For AlIr (CsCl type), the aim is a density of states near the Fermi level of 0.67 states/eV per atom within 0.02 states/eV per atom, reached by varying the thickness of a film with (110) faces. The runs use r2SCAN in VASP 6.6.1. The calculations start from structures that had already been relaxed with PBEsol. Runs can be carried out at 4.2, 8.5, 12.7 and 16.9 Å, and at no other setting.

At 8.5 Å, the initial run gives 0.38 states/eV per atom.

As the value falls short of the target and the direction of change is not yet known, a further run at 12.7 Å is made. It yields 0.26 states/eV per atom.

Because the previous step led away from the target, the setting is changed to 4.2 Å, on the opposite side. The result is 0.66 states/eV per atom.

This value lies within the tolerance of the target, so the search stops here.